This search looked for the biaxial strain in the (001) plane that brought the band gap of BaSrTi2O6 (Fm-3m) to 1.64 eV, within 0.01 eV, using PBEsol calculations in CP2K. Relaxed structures were taken from prior r2SCAN calculations. The settings open to the runs were limited to 0, +0.5, +1 and +1.5 %.

The search began at +1 %, which gave 1.66 eV. The value exceeded the target, and one run alone gave no direction. A run at +1.5 % followed and gave 1.63 eV. The result matched the target of 1.64 eV within the tolerance, and no further runs were made. Interpolating between the runs put exactly 1.64 eV at about +1.333 %.